**A step-by-step search among crystals that contain cobalt for a target volume per atom**

We have 16 crystals that contain cobalt. We want one with a volume per atom of 13.561 Å³, give or take 0.100 Å³. Each candidate is calculated separately with PBE+rVV10L in VASP 6.6.1. We already know the mean atomic mass of each candidate. They are shown in the table below.

| candidate | mean atomic mass (u) |
|---|---|
| CoIrSi2 (Pmn2_1) | 77 |
| CoSi2 (fluorite) | 38 |
| Co6NiPt (P4/mmm) | 76 |
| FeCo (CsCl type) | 57 |
| HfCoNiRu (F-43m) | 99 |
| TaCoNiRu (F-43m) | 100 |
| Ta2Co3Ru3 (Pmmm) | 105 |
| CoBiO3 (P4mm) | 63 |
| Li2MnCoP2 (P-4m2) | 32 |
| MnCo (P4/mmm) | 57 |
| TiCoNiRu (F-43m) | 67 |
| CoIr3Si4 (Pm) | 93 |
| CoRu3 (Imm2) | 91 |
| Co4Si3Ge (R3) | 49 |
| CoAsO3 (P4mm) | 36 |
| CoSbO3 (P4mm) | 46 |

For crystals that contain cobalt, a higher mean atomic mass mostly goes with a larger volume per atom. Earlier results show this. It helps us pick the next candidate.

The first candidate is MnCo. Its volume per atom comes out as 10.603 Å³. The target is higher than this. We move to a crystal with a higher mean atomic mass. That is TaCoNiRu, at 100 u. The result is 13.513 Å³. We are done. TaCoNiRu gives 13.513 Å³, close enough to 13.561 Å³. In total we needed two runs.